## Solution: choosing the biaxial strain in the (001) plane that gives Sc5InN6 (P2/m) its wanted density

Sought is the biaxial strain in the (001) plane that brings the density of Sc5InN6 (P2/m) to 5.069 g/cm³, to within 0.009 g/cm³, as calculated with PBEsol in VASP. Results can be obtained for 0, +0.8, +1.6 and +2.4 %, and for no other settings.

The first run, at +1.6 %, gives 5.008 g/cm³. Next step: 0 %, chosen because the value is too low and stretching a crystal usually lowers its density. This run gives 5.130 g/cm³.

From the last two runs, a linear estimate gives about +0.80 %. Of the settings available, +0.8 % is nearest: 5.068 g/cm³. The search therefore ends here, after three runs, with a result close enough to 5.069 g/cm³.